Screening crystals of space group C2/m for a given minimum direct gap

Among 9 crystals of space group C2/m, we look for one with a minimum direct gap of 0.49 eV, within 0.10 eV. Each candidate is calculated in turn with r2SCAN+rVV10 in VASP 6.6.1. The geometries come from an earlier relaxation with PBE+D3(BJ). Below, the mean atomic mass is listed for each candidate. These values are already known.

| candidate | mean atomic mass (u) |
|---|---|
| Zr3Se2S4 | 62.2 |
| YCl3 | 48.8 |
| Sc2Sb2Te3S3 | 81.2 |
| ZnPS3 | 38.5 |
| LiGaCl4 | 36.4 |
| InAuCl4 | 75.6 |
| WMoS4 | 68.0 |
| HfPtS4 | 83.6 |
| ZrHfSe4 | 97.6 |

Within crystals of space group C2/m, earlier results link a higher mean atomic mass to a smaller minimum direct gap in most cases. This points the search to the next candidate.

1. We begin with YCl3. Its minimum direct gap comes out as 5.15 eV.
2. Too high. The next candidate should have a higher mean atomic mass, so we take ZrHfSe4 (97.6 u). Its result is 0.40 eV.

With a value this close to the target of 0.49 eV, this crystal is the answer, found after two runs.